## Finding the share of La replaced by Y that gives LaAlO3 (cubic perovskite) a chosen mean nearest-neighbour distance

The target is a mean nearest-neighbour distance of 2.0075 Å for LaAlO3 (cubic perovskite), with a tolerance of 0.0030 Å. Runs with SevenNet-0+D3(BJ) in SevenNet are made at different values of the share of La replaced by Y until it is met. Calculations are available only at 0, 25, 50, 75 and 100 %.

At 100 %, the first calculation gives 1.9983 Å. The first run used an extreme setting, and its value was too low. Only settings on one side therefore remain. The next run uses 75 %. It gives 2.0091 Å. With this value the target is reached within the tolerance. The search is complete. By interpolating between the runs, a value of precisely 2.0075 Å is expected near 78.7 %.